### Finding the pressure that gives CdCu2SiSe2S2 (Fmm2) the wanted maximum zone-centre phonon frequency without LO shift

The task is to find the pressure at which the maximum zone-centre phonon frequency without LO shift of CdCu2SiSe2S2 (Fmm2) reaches 462.19 cm⁻¹, within 0.70 cm⁻¹. We answer this with PBEsol calculations in GPAW. The available settings are 0, 0.5, 1 and 2 GPa. Nothing in between can be computed.

We start at 0 GPa and get 458.31 cm⁻¹.

The first run, at the outermost setting, gave a value that is too low. With that, the search can only move in one direction. Next comes 0.5 GPa, with a result of 462.21 cm⁻¹.

The result lies within the tolerance, which completes the search.

Between the runs, an interpolation puts exactly 462.19 cm⁻¹ at roughly 0.497 GPa.